### Searching films with (100) faces for a target ionisation energy

This part of the data set looks for a crystal among 10 films with (100) faces whose ionisation energy is 5.140 eV, to within 0.090 eV. Candidates are calculated one after the other with PBEsol in Quantum ESPRESSO.

Earlier calculations give the band gap of each candidate, and these values are listed in the following table.

\begin{tabular}{lrrr}
\hline
candidate & crystal structure & film & band gap (eV) \\
\hline
Sr2TiSnO6(100) & I4/m & 11.2 Å & 2.73 \\
BaCaZr2O6(100) & Imm2 & 8.8 Å & 3.54 \\
PbBrF(100) & P4/nmm & 10.4 Å & 2.78 \\
BaZnSO(100) & Cmcm & 9.8 Å & 2.03 \\
LaClO(100) & P4/nmm & 4.1 Å & 4.72 \\
AlIn2As3(100) & I-4m2 & 8.4 Å & 0.97 \\
GaIn4As4P(100) & I-4m2 & 4.2 Å & 1.17 \\
Pb3TeSeS(100) & I4mm & 6.5 Å & 0.43 \\
La2Si3N4O3(100) & P-42\_1m & 7.8 Å & 1.72 \\
HfTiO4(100) & I-4m2 & 7.8 Å & 3.05 \\
\hline
\end{tabular}

Earlier results for films with (100) faces show that those with a larger band gap mostly have a higher ionisation energy, and this guided the choice of candidates.

A first calculation, for AlIn2As3(100), returns 5.014 eV. That result is too low, so the next candidate is a crystal with a larger band gap: GaIn4As4P(100), whose band gap is 1.17 eV. It gives 5.102 eV. With this the search ended, since this crystal meets the target of 5.140 eV, after two runs in total.